We look for a crystal among 16 crystals that contain magnesium with a band gap of 7.30 eV. A deviation of up to 0.30 eV is accepted. Each candidate is calculated separately with VASP 6.6.1 at the r2SCAN+D4 level. Before these calculations, all structures had been relaxed with r2SCAN. For all candidates, the mean atomic mass is known in advance:

| candidate | mean atomic mass (u) |
|---|---|
| MgZnCu6 (P4/mmm) | 59 |
| MgAu2SiSe3S (Cm) | 89 |
| MgZnCd2Te4 (Amm2) | 103 |
| MgAg3 (Cu3Au type) | 87 |
| Mg2Zn2CdO5 (Imm2) | 37 |
| MgCd6Hg5Te6S6 (P31m) | 111 |
| MgZn4S5 (I-4) | 45 |
| Mg3Zn4CdO8 (Pm) | 36 |
| MgZnO2 (R3m) | 30 |
| MgCdTeS (P3m1) | 74 |
| Ca3MgF8 (Pm-3m) | 25 |
| MgZn4O5 (I-4m2) | 37 |
| MgZnCd2O4 (Amm2) | 47 |
| MgCu7Se2S6 (P3m1) | 51 |
| SrMgO2 (Pnma) | 36 |
| CaMg3F8 (Pm-3m) | 22 |

Earlier results for crystals that contain magnesium show a trend. Those with a higher mean atomic mass mostly have a smaller band gap. We use this to guide the choice.

Candidate 1 is MgZnCd2O4. It gives 0.84 eV.

Too low. We move to a lower mean atomic mass and try Ca3MgF8 (25 u). The result is 7.14 eV.

This is the crystal the search was after. It took two runs to find it.